My aim in this section is to find the biaxial strain in the (0001) plane at which MgZn3O4 (P3m1) attains a strain normal to the plane of -0.938 %, to within 0.090 %. The calculations were done with PET-OMat-S, using UPET. The available data are limited to the settings -1, -0.5, +0.5 and +1 %.

I started the search at -1 %, where the value comes out as 0.917 %. The search has so far produced a value that is too high. As a crystal that is stretched in a plane usually gets thinner across it, the setting to try next is -0.5 %. Its result is 0.462 %. The straight line through the previous two results meets the target near +1.04 %. I chose +1 % as the closest setting and obtained -0.914 %. The result falls within the tolerance, and three runs were enough to reach it.

Every run mentioned above is listed in the next table, in the sequence in which I carried them out.

| strain (%) | normal strain (%) |
|---|---|
| -1 | 0.917 |
| -0.5 | 0.462 |
| 1 | -0.914 |